# Finding the pressure at which Ba2ZnMoO6 (Fm-3m) reaches a target band gap

The task is to tune the pressure for Ba2ZnMoO6 (Fm-3m) until its band gap is 2.234 eV, give or take 0.001 eV. Each run is a PBEsol calculation in FLEUR. Geometry: relaxed with PBE before the calculations shown here. The available settings are 0, 4, 8, 12 and 16 GPa. No other values can be run.

At 12 GPa, the first run gives 2.153 eV.

The value is too low. We do not yet know the direction, so we try 8 GPa. This gives 2.194 eV.

From the last two runs, a linear estimate gives about 4.1 GPa. The closest setting we can use is 4 GPa. This gives 2.232 eV.

Not far enough yet. The next run goes on to 0 GPa. It gives 2.235 eV.

This meets the target of 2.234 eV. The search took four runs.